Finding the wanted density among crystals that contain oxygen

Which of 12 crystals that contain oxygen has a density of 8.12 g/cm³, within 0.20 g/cm³? We calculate the density for one candidate at a time with SCAN+rVV10 in VASP.

For guidance we use the mean atomic mass, which is known for all candidates:

```
candidate  structure  mean atomic mass (u)
HfSiO4         F-43m                  45.1
Ba2LuSbO6      Fm-3m                  66.7
PdO2       CdI2 type                  46.1
Ba4CdO5         I4/m                  74.2
GaBiSO6         P312                  45.2
SrO        rock salt                  51.8
SrCaSn2O6     P4/mmm                  46.1
HfPb3O8         Immm                  77.3
BiVO4       I4_1/amd                  54.0
TiTaPb2O6     P4/mmm                  73.9
RuO2          rutile                  44.4
LaGaO3          R-3c                  51.3
```

The search is guided by earlier results for crystals that contain oxygen: where the mean atomic mass is higher, the density is mostly higher too.

The search begins with SrCaSn2O6, which gives 5.83 g/cm³.

Since the value is below the target, the next choice is Ba2LuSbO6, whose mean atomic mass is higher at 66.7 u. The result is 7.65 g/cm³.

A straight line through the last two results puts the target at a mean atomic mass of about 72.0 u. Of those left, TiTaPb2O6 comes nearest (73.9 u), and it gives 9.66 g/cm³.

The search ends without a match. Based on the results so far and the search rule, the wanted crystal should have a mean atomic mass between 66.7 u and 73.9 u, but none of the untried candidates falls in that range. The closest result came from Ba2LuSbO6, with 7.65 g/cm³.